The task is to find the biaxial strain in the (001) plane at which Li2PbAsN (P4/mmm) has a volume per atom of 17.23 Å³, to within 0.03 Å³. The volume per atom is calculated with optB88-vdW in SIESTA 5.4.2. The available settings are -1, -0.5, 0, +0.5 and +1 %, and no other values can be run.

The first run, at -1 %, gives 16.81 Å³.

It is known that stretching a crystal usually gives it more volume. Since the value so far is too low, this points the search toward -0.5 %, and that setting gives 16.94 Å³.

The linear estimate from the last two runs is about +0.62 %. The closest setting we can use is +0.5 %, and there the result is 17.21 Å³.

This meets the target of 17.23 Å³ within the tolerance, and the search ends.

To close, the runs are gathered in one table, kept in the order in which they were made.

<table>
<tr><th>strain (%)</th><th>volume per atom (Å³)</th></tr>
<tr><td>-1</td><td>16.81</td></tr>
<tr><td>-0.5</td><td>16.94</td></tr>
<tr><td>0.5</td><td>17.21</td></tr>
</table>